Adjusting the biaxial strain in the (11-20) plane to reach a target maximum zone-centre phonon frequency without LO shift in InN (wurtzite)

At which biaxial strain in the (11-20) plane does the maximum zone-centre phonon frequency without LO shift of InN (wurtzite) reach 556.87 cm⁻¹, within 0.60 cm⁻¹? To answer this I ran calculations with MACE-MPA-0 in MACE 0.3.16. Only the settings -3.6, -2.4, -1.2 and 0 % can be run, and no values in between.

A first run at −3.6 % gave a value of 563.18 cm⁻¹. With the extreme setting of the first run giving too high a result, every remaining candidate lay on a single side of it. Of these, −1.2 % was tried next, and the calculation returned 556.61 cm⁻¹. As this is within the tolerance, no further runs were needed. The search took two runs in total. An interpolation between the runs puts the setting for exactly 556.87 cm⁻¹ at about −1.29 %.